Calculations with SevenNet-0 in SevenNet are used to find, among 12 crystals of space group P3m1, a crystal with a shear modulus of 11.88 GPa, within 2.00 GPa. The candidates are treated one at a time. Values of the volume per atom, obtained in earlier calculations, are available for all candidates and are given below.

| candidate | volume per atom (Å³) |
|---|---|
| SiGe11 | 23.4 |
| BaSrPbF6 | 18.5 |
| TiAl2CoNi2 | 12.2 |
| AlTlAsP | 26.2 |
| TaNb3CN3 | 13.7 |
| Al3InC2O2 | 12.8 |
| BaGa4Sn | 25.0 |
| Mg3HgS4 | 24.1 |
| HfSi3C4 | 11.7 |
| CuAg2Sn | 18.7 |
| GaIn2Sb3 | 34.4 |
| TaNbN | 13.7 |

As earlier results for crystals of space group P3m1 show, those with a larger volume per atom mostly have a lower shear modulus, and this relationship informs the order in which candidates are examined. Starting with TaNbN, the calculated shear modulus is 78.75 GPa. The result is above the target, which points to a crystal with a larger volume per atom. For GaIn2Sb3, with a volume per atom of 34.4 Å³, the value obtained is 12.70 GPa. With this result, the crystal sought has been found, the target of 11.88 GPa having been met after two runs.